The task is to find the pressure that gives ZnCdSe2 (P-4m2) a mean nearest-neighbour distance of 2.474 Å, to within 0.005 Å. The mean nearest-neighbour distance is calculated with Stillinger-Weber in LAMMPS 22 Jul 2025. Calculations can be run only at the settings 0, 2, 4 and 6 GPa.

The search starts at 0 GPa, where the value is 2.509 Å. The current value is too high. Since pressure usually brings the atoms closer together, the setting should move accordingly. The next run uses 2 GPa. Its value is 2.482 Å. The last step went the right way but not far enough. The next run, further on at 6 GPa, gives 2.439 Å. The results at 2 GPa and 6 GPa bracket the target. A run at 4 GPa, which lies between them, yields 2.459 Å. No available setting meets the target of 2.474 Å. The two neighbouring settings 2 GPa and 4 GPa give results on either side of it. Both miss the tolerance. The nearest result is that of 2 GPa, which gives 2.482 Å. Linear interpolation places the target at about 2.7 GPa.

All of these runs are collected in the following table. They appear in the order in which they were carried out.

```
pressure (GPa),mean nearest-neighbour distance (Å)
0,2.509
2,2.482
6,2.439
4,2.459
```